**Finding the pressure that gives Sn2TeS3 (C2) a chosen band gap**

The aim is to find the pressure at which Sn2TeS3 (C2) has a band gap of 1.41 eV, within 0.01 eV. The runs use PBE+D3(BJ) in GPAW. Before the calculations, all structures were relaxed with r2SCAN. The possible settings are 0, 0.5, 1 and 1.5 GPa. Values between them were not calculated.

The first run, at 1 GPa, gives 1.32 eV. The value is below the target. The direction is not yet known, so a second run follows at 0 GPa. The result is 1.50 eV. A linear estimate from the last two runs puts the target near 0.50 GPa. The closest setting is 0.5 GPa, which gives 1.40 eV. This is within the tolerance, and the search ended.